Find, among 13 single layers, one with an effective hole mass of 0.500 mₑ within 0.020 mₑ. Each candidate is calculated in turn with rev-vdW-DF2 in CP2K. Before these calculations, the crystal structures were relaxed with PBE+D3(BJ). From earlier calculations, the candidates have the following values of band gap.

| candidate | band gap (eV) |
|---|---|
| ZrSeS | 0.6 |
| Hf3Se2S4 | 0.9 |
| ZrHf2Ti2S10 | 0.6 |
| ZnSnSe2 | 1.3 |
| HfSe2 | 0.6 |
| WMoTeSe3 | 1.3 |
| Hf2TiS6 | 0.6 |
| PtS2 | 1.8 |
| ZrHf2Se4S2 | 0.6 |
| Zn2PI | 1.1 |
| W2MoSe3S3 | 1.7 |
| MoSe2 | 1.6 |
| Cu2WSe2S2 | 1.5 |

Earlier results for single layers show band gap and effective hole mass mostly rising together: a larger band gap, a larger effective hole mass. The next candidate is chosen accordingly.

Calculating MoSe2 first yields an effective hole mass of 0.629 mₑ. The result is above the target, so we move to a smaller band gap and take Cu2WSe2S2, at 1.5 eV. Result: 0.492 mₑ. Its value matches 0.500 mₑ within the tolerance, so this is the crystal looked for.